The task is to find, among 11 crystals that contain gallium, a crystal whose shear modulus is 149.7 GPa to within 3.0 GPa. Each candidate is calculated in turn with PET-OMAD-S, using UPET.

Earlier calculations already give the formation energy for each candidate, as listed in the following table.

```
candidate	formation energy (eV/atom)
GaIn5Bi6 (P-4m2)	-0.0012
Al2Ga2InAs5 (Cm)	-0.3280
Ga3In2AsN6 (P3m1)	-0.0696
AlGa2As2N (I-4m2)	-0.2070
Sc2Al3Ga2N7 (Cm)	-1.1657
GaInTe2 (P4/mmm)	-0.2446
Al2GaInN4 (P-42m)	-0.8478
GaCuS2 (I-42d)	-0.6169
AlGa2In3As3P3 (Cm)	-0.2511
Ga3BiN2 (I-4m2)	-0.1580
Sr3Ga3SiGe2H3 (R3)	-0.5133
```

The choice of candidates is guided by earlier results for crystals that contain gallium, in which a higher formation energy mostly comes with a lower shear modulus. We begin the search with Sr3Ga3SiGe2H3, obtaining a shear modulus of 34.6 GPa. Since we are below the target, the next candidate should have a lower formation energy. We choose Sc2Al3Ga2N7, whose formation energy is -1.1657 eV/atom, and get 150.4 GPa. With this result the search is over, because this crystal is the one being sought.